At what share of Cd replaced by Hg does CdS (wurtzite) have a volume per atom of 26.329 Å³, within 0.040 Å³? Calculations with PBE in the unnamed code answer this. Of all possible settings, only 0, 33.3, 66.7, 83.3 and 100 % are covered by calculations.

The search begins at 0 %, with a result of 26.035 Å³.

Too low a value at the very first setting, which lies at one end of the range, leaves settings on one side only. Of these, 33.3 % is tried next and gives 26.315 Å³.

Here the result is close enough to 26.329 Å³ to fall within the tolerance, which ends the search.